**InPd (CsCl type): isotropic strain required for a target pressure**

The task is to find the isotropic strain that brings the pressure of InPd (CsCl type) to -7.0 GPa, within 0.5 GPa, with PBEsol calculations in the unnamed plane-wave code. Runs could be performed at -3, -2.5, -2, -1.5, -1, -0.5, +0.5, +1, +1.5, +2, +2.5 and +3 % and at no other settings.

The search starts at -1.5 %, which gives 7.0 GPa.

The result is too high, and because compressing the lattice raises the pressure, the search moves to +1 %, where the value is -3.7 GPa.

Drawn through the last two runs, a straight line meets the target at about +1.77 %. The next run is at +2 %, the nearest setting, and gives -6.8 GPa.

This falls within the tolerance, which concludes the search.